We searched for the biaxial strain in the (001) plane that brought the strain normal to the plane of SnO2 (rutile) to 0.987 %, to within 0.200 %, using PBE calculations in Quantum ESPRESSO. Only a fixed set of settings was available for the simulations: -3, -1.5, +1.5 and +3 %.

The first run, at +3 %, gave -1.776 %. The value so far was too low. Since a crystal that is stretched in a plane usually gets thinner across it, the next run used -1.5 %, which gave 1.074 %. This matched 0.987 % closely enough, and the search was complete. Interpolating between the runs, exactly 0.987 % would have been reached at about -1.36 %.